The question is which of 11 crystals of space group P4_2/nmc has a volume per atom of 18.9 Å³, within 0.5 Å³. I calculated the volume per atom for one candidate at a time, with PET-MAD-S 1.6 in UPET.

The candidates and their known mean atomic mass:

| candidate | mean atomic mass (u) |
|---|---|
| HfSe2 | 112 |
| HfS2 | 81 |
| CsScCl4 | 53 |
| SnO2 | 50 |
| ZrSe2 | 83 |
| TiS2 | 37 |
| TiO2 | 27 |
| TiSe2 | 69 |
| Sn2OF2 | 58 |
| HfO2 | 70 |
| ZrO2 | 41 |

I went by a trend seen in earlier results for crystals of space group P4_2/nmc. Those with a higher mean atomic mass mostly have a larger volume per atom.

TiSe2 came first. Its volume per atom is 21.9 Å³. The value is too high. Next came CsScCl4, with a lower mean atomic mass of 53 u. That gives 38.4 Å³. CsScCl4 took the result further from the target. That shows the mean atomic mass is only a rough guide. To lower the result, a candidate with a lower mean atomic mass was selected: TiO2, with 27 u. It gives 9.9 Å³. A straight line through the last two results puts the target at a mean atomic mass of about 35 u. TiS2 comes nearest among those left, at 37 u. It gives 18.8 Å³. So TiS2 fits, with a result of 18.8 Å³. I needed four runs to get there.